We want a volume per atom of 25.837 Å³ for MgTe (rock salt), within 0.400 Å³. The setting to change is the share of Te replaced by S. All runs are PET-OMAD-S calculations in UPET 0.3.1. The available settings are 0, 25, 50, 75 and 100 %. Runs at any other setting are not possible.

We start at 100 %. The result is 17.353 Å³. We started at an extreme setting. The value there is too low. This leaves settings on one side only. Next comes 75 %, with a result of 19.702 Å³. A linear estimate puts the target at about 10 %. We choose the nearest setting, 0 %. The run gives 25.719 Å³. This is close enough to 25.837 Å³. The search ends after three runs.